The aim is to find the pressure at which ZrHfSnO6 (P3m1) has a band gap of 2.71 eV to within 0.02 eV. Each run is a PBE calculation in GPAW. Calculations are available only at 0, 2.5, 5 and 7.5 GPa.

Starting from 7.5 GPa gives 2.81 eV. Too high a value from the first run, made at the outermost setting, leaves one side to search. Running 2.5 GPa next yields 2.59 eV. A straight line through the last two results puts the target near 5.2 GPa. We run the nearest available setting, 5 GPa, and get 2.70 eV. The tolerance is met, and the search concludes.

All runs described above are listed below in the order they were made.

```
pressure (GPa)  band gap (eV)
7.5                      2.81
2.5                      2.59
5                        2.70
```